We determine the pressure at which the volume per atom of BaScIr6Si4 (P6/mmm) reaches 16.081 Å³ to within 0.040 Å³, using PBEsol calculations performed with VASP. Runs could be performed exclusively at 0, 3, 6 and 12 GPa, and no intermediate settings were considered.

An initial calculation at 0 GPa yields 16.433 Å³. The current value is too high. As pressure lowers the volume per atom, the appropriate next setting is 3 GPa, for which the calculation returned 16.199 Å³.

The direction was right but the step too small. A run at 6 GPa, further along, gives 15.983 Å³. No available setting meets the target of 16.081 Å³ within the tolerance. The adjacent settings 3 GPa and 6 GPa bracket it, and the nearer result is that of 6 GPa, namely 15.983 Å³. A straight line between the two results would reach the target near 4.6 GPa.